The band gap of crystals that contain tin and a search for a chosen value

The question here was which of the 13 crystals that contain tin reaches a band gap of 4.248 eV to within 0.100 eV. I used LAK in VASP and calculated the candidates one after the other. All structures were taken from an earlier relaxation with PBEsol.

Since the mean atomic mass was already available for all candidates, I collected it in this table.

\begin{tabular}{lr}
\hline
candidate & mean atomic mass (u) \\
\hline
Ti4AlSnC2 (P-6m2) & 45 \\
ZrTiNi2Sn2 (P-4m2) & 82 \\
In4CuAuSn4 (C2) & 119 \\
SiGe2SnO8 (P3) & 35 \\
SiSnC2 (P-4m2) & 43 \\
Y2SnPbO6 (R-3) & 60 \\
Li4Cd2PdSn (P4/mmm) & 60 \\
GeSnN2 (I-42d) & 55 \\
CsSnI2Br (P4/mmm) & 117 \\
Sn2SeS (R-3m) & 87 \\
CuAgSn2 (Pmma) & 102 \\
Sn5C3 (Pmm2) & 79 \\
Mg2GeSnO6 (R3) & 34 \\
\hline
\end{tabular}

I chose the next candidate based on earlier results for crystals that contain tin, where a higher mean atomic mass usually comes with a smaller band gap.

I started with Sn5C3, which gave 0.000 eV.

Because the result was too low, I looked for a lower mean atomic mass and chose Mg2GeSnO6 at 34 u. I got 4.224 eV.

I took this crystal as the answer, having made two runs.